**Tuning the minimum direct gap of CsHf2InO6 (P4/mmm) through the pressure**

Calculations with PBE in VASP 6.6.1 are used to find the pressure at which CsHf2InO6 (P4/mmm) has a minimum direct gap of 0.601 eV, to within 0.007 eV. At settings other than 0, 3, 6 and 9 GPa, no runs could be done.

The first run, at 0 GPa, gives 0.458 eV. With the first run at the limit of the range and its value too low, only the settings on the far side were left to try. 3 GPa came next and gave 0.508 eV. A linear estimate based on the last two runs points to about 8.6 GPa. We therefore run at 9 GPa, the closest available setting, and obtain 0.604 eV. This is within the tolerance, so the search ended after three runs.